Here the task is to find which biaxial strain in the (100) plane gives MgZnO2 (P-4m2) a volume per atom of 12.028 Å³, within 0.030 Å³, and PBE+rVV10L calculations in VASP 6.6.1 do the work. Keep in mind, though, that runs are possible at -2, -1, 0, +1 and +2 % and nowhere in between.

We start at 0 %, which gives 12.150 Å³. What we have so far is too high. Physics helps here: stretching a crystal usually gives it more volume. Following that, the next setting is −1 %, and it gives 12.013 Å³. That is within the tolerance of the target, so the search stops here.